## Search over biaxial strain in the (001) plane for a target density in Ba2GeSnO6 (P4/mmm)

Our aim was to locate the biaxial strain in the (001) plane at which Ba2GeSnO6 (P4/mmm) has a density of 7.10 g/cm³, allowing a deviation of 0.02 g/cm³, and we did this through a series of rigid-ion Morse calculations in LAMMPS. Only the settings -1.2, 0, +1.2 and +2.4 % were available for runs, and no values between them have been computed.

Our starting point was −1.2 %, where the calculation gave 7.25 g/cm³. Since stretching a crystal usually lowers its density, and the value found so far was too high, the search shifted to +1.2 %, where the result was 7.06 g/cm³. The target therefore lies between the results at −1.2 % and +1.2 %, so we ran next at 0 %, which lies between them, and obtained 7.15 g/cm³. The search ended without a setting that meets the tolerance. The target of 7.10 g/cm³ lies between the results for the neighbouring settings 0 % and +1.2 %, but neither comes close enough, and the nearer of the two is +1.2 % with 7.06 g/cm³. A straight line between the two results reaches the target at about +0.7 %.